Which of 12 point defects in crystals that contain tin has a maximum gap near the Fermi level of 0.95 eV, within 0.06 eV? To find out, I calculated the maximum gap near the Fermi level with r2SCAN in GPAW 26.7.0 for one candidate after another. Earlier calculations give the change in volume per atom for all candidates. I list them below.

| candidate | crystal structure | defect | change in volume (%) |
|---|---|---|---|
| GeSnO4 | Cmmm | 25% Ta | 3.5 |
| Si5SnC6 | P3m1 | 16.7% N | −0.7 |
| TiSn3S8 | R-3m | P-doped, cell of 24 atoms | 1.7 |
| MgGa2SnAs4 | I-42m | Hg-doped, cell of 40 atoms | 1.0 |
| Si5Sn | P3m1 | As-doped, cell of 24 atoms | −2.5 |
| Si3Sn | R3m | 14.3% As | −2.1 |
| GeSn3O8 | Immm | Cl-doped, cell of 24 atoms | 8.0 |
| SnC | zinc blende | Ga-doped, cell of 32 atoms | −1.3 |
| ZnSnAs2 | I-42d | 6.25% S | 0.3 |
| SiSn | P3m1 | 8.33% Al | 0.8 |
| NaSnN | P6_3mc | 12.5% Sb | 0.5 |
| Si2GeSnO8 | Pm | 6.25% F | 4.1 |

For point defects in crystals that contain tin, the earlier data suggest a pattern: the change in volume per atom and the maximum gap near the Fermi level mostly rise together. So when I needed a larger maximum gap near the Fermi level, I looked at candidates with a larger change in volume per atom. I started with GeSnO4 with 25% Ta, whose maximum gap near the Fermi level came out as 1.99 eV. Too high. I picked Si5SnC6 with 16.7% N next, with a smaller change in volume per atom of −0.7 %, and obtained 0.97 eV. The value is close enough to 0.95 eV, so this crystal is the one I wanted, found after two runs.